The question is at which strain along [1-100] under uniaxial stress the volume per atom of SiGe2Sn (P3m1) reaches 26.078 Å³, within 0.030 Å³. Calculations with PBE in GPAW answer it. Only the settings 0, +1.2, +2.4 and +3.6 % are available for runs.

Run 1: +3.6 %. Result: 26.417 Å³. The last result was too high. It follows from physics that stretching a crystal usually gives it more volume. The search accordingly proceeds to +1.2 %. The run gives 26.067 Å³. The condition is fulfilled. No further runs are needed. An exact 26.078 Å³ would follow at roughly +1.28 %, by interpolation between runs.